# Searching crystals of four elements for a target volume per atom

The search covers 16 crystals of four elements. The goal is a volume per atom of 26.68 Å³, within 0.70 Å³. Each candidate is calculated in turn with r2SCAN in VASP. Known beforehand is the mean atomic mass of every candidate:

| candidate | mean atomic mass (u) |
|---|---|
| Nb4VC2N3 (P-6m2) | 48.86 |
| CaLi2GeO4 (I-42m) | 23.82 |
| ZrHfTi2O8 (Pmmm) | 41.12 |
| AgAuSeS (R3m) | 103.97 |
| AlGaIn2N4 (I-42m) | 47.80 |
| KCa4AsO3 (P-6m2) | 35.81 |
| LiGaPb2O6 (P-31m) | 58.71 |
| Nb2W3C2N3 (P-6m2) | 80.34 |
| CaMgHN (I4_1md) | 19.85 |
| Mg2Zn3Se4S (R3m) | 59.27 |
| GaInSbAs (Pmm2) | 95.31 |
| Ba2CuAuAs2 (P-6m2) | 114.17 |
| Cd4TeSeS2 (Pm) | 90.04 |
| NaLiY2Se4 (Cm) | 65.45 |
| Zn3CdTe2Se2 (Pm) | 90.21 |
| Al5GaP4N2 (Cm) | 29.71 |

Among crystals of four elements, those with a higher mean atomic mass mostly have a larger volume per atom. Earlier results show this. The search uses it.

The first calculation, for AgAuSeS, gives 23.87 Å³. The value is too low. So the next pick is Ba2CuAuAs2, whose mean atomic mass is higher, at 114.17 u. It gives 26.47 Å³. This crystal matches the target. The search ends after two runs.